The search looks for the pressure that brings the lattice parameter c of GaInO3 (R-3) to 13.991 Å within 0.020 Å, using PBEsol calculations in VASP. Runs are possible only at 0, 4, 8 and 16 GPa.

The first run, at 16 GPa, gives 13.644 Å.

With the value too low, the search moves toward 8 GPa because pressure usually shortens the lattice parameters. That run gives 13.868 Å.

From a straight line through the last two results, the target lies near 3.6 GPa. At 4 GPa, the closest available setting, the result is 13.988 Å.

That is close enough to 13.991 Å, and no further runs are made.